Here we're looking for the pressure that gives Si3GeSnC3 (P3m1) a mean nearest-neighbour distance of 1.9571 Å, within 0.0020 Å. The calculations are done with PBEsol in GPAW. The runs are limited to 0, 3, 6, 9 and 12 GPa, with nothing in between.

Our first run is at 6 GPa, and it comes out at 1.9676 Å.

So far the result is too high. The physics helps here: pressure usually brings the atoms closer together. Following that, we pick 9 GPa, which comes out at 1.9576 Å.

That lands inside the tolerance around the target of 1.9571 Å, so we stop.